We determine the pressure for which the Fermi velocity of Ir (fcc) equals 7.94 ×10⁵ m/s within 0.02 ×10⁵ m/s, and we do so by running PBE calculations in SIESTA. For this question, the available settings are 0, 2.5, 5 and 10 GPa, and we cannot compute any values in between.

We start at 0 GPa and obtain 7.62 ×10⁵ m/s. I start at one end of the range, and the result falls short. This leaves settings on one side only. With 2.5 GPa, the value becomes 7.70 ×10⁵ m/s. From a linear estimate based on the last two runs, we expect the target near 10.0 GPa. We run at 10 GPa, the closest available setting, and obtain 7.93 ×10⁵ m/s. The search stops here, with three runs in total, because this value matches 7.94 ×10⁵ m/s closely enough.